I want to find the biaxial strain in the (110) plane at which Cd2SO (P4/mmm) has a density of 6.67 g/cm³, to within 0.01 g/cm³. The runs use r2SCAN in VASP. Runs are possible only at the following settings: -1, -0.5, 0, +0.5 and +1 %.

The first run, at 0 %, gives 6.70 g/cm³. The value so far is too high. Since stretching a crystal usually lowers its density, the next run moves to +1 %, which gives 6.63 g/cm³. A linear estimate from the last two points puts the target near +0.43 %. I run at +0.5 %, the closest setting, and get 6.67 g/cm³. With this result inside the tolerance, the search is complete after three runs.

For reference, here are all of these runs in the order they were carried out.

\begin{tabular}{lr}
\hline
strain (\%) & density (g/cm³) \\
\hline
0 & 6.70 \\
1 & 6.63 \\
0.5 & 6.67 \\
\hline
\end{tabular}